Finding the share of Ru replaced by Ir that gives Al6NiRh3Ru2 (Pmmm) the wanted volume per atom

We look for the share of Ru replaced by Ir that brings the volume per atom of Al6NiRh3Ru2 (Pmmm) to 13.315 Å³, with a tolerance of 0.004 Å³. The calculations use PBE as implemented in the unnamed plane-wave code. Runs are only possible at the following settings: 0, 25, 50, 75 and 100 %.

A first calculation at 25 % yields 13.323 Å³. This is too high, and a single run does not show which way to go, so a second run follows at 50 %. It gives 13.340 Å³. We went the wrong way, so the next run goes to 0 % instead. It gives 13.314 Å³. That is within the tolerance, so the search stops here.